# A crystal with a chosen electron affinity among sheets that contain germanium

Using PBEsol in VASP 6.6.1, we calculate the electron affinity of 10 sheets that contain germanium one after another until one reaches 4.38 eV within 0.09 eV. A relaxation with PBE provides the crystal structures used here.

The following table gives the band gap of each candidate as obtained in earlier calculations.

| candidate | band gap (eV) |
|---|---|
| GeSnSe4 | 0.22 |
| GeSnSe2S2 | 0.27 |
| Ge4Se3S | 1.15 |
| GeSnBi4Te8 | 0.62 |
| GeSe | 1.08 |
| GeBrN | 1.42 |
| GeS | 1.57 |
| GeSnSb4Te8 | 0.47 |
| Ge2SeS | 1.24 |
| Ge4SeS3 | 1.39 |

The choice follows a trend from earlier results for sheets that contain germanium: those with a larger band gap mostly show a smaller electron affinity. The first candidate, GeS, gives 3.43 eV. Being below the target, this points to a crystal with a smaller band gap, and GeSe, at 1.08 eV, yields 3.51 eV. Since the result is too low, the next candidate has a smaller band gap. For GeSnBi4Te8 (0.62 eV), we obtain 4.44 eV. This crystal meets the requirement, and no further candidates need checking.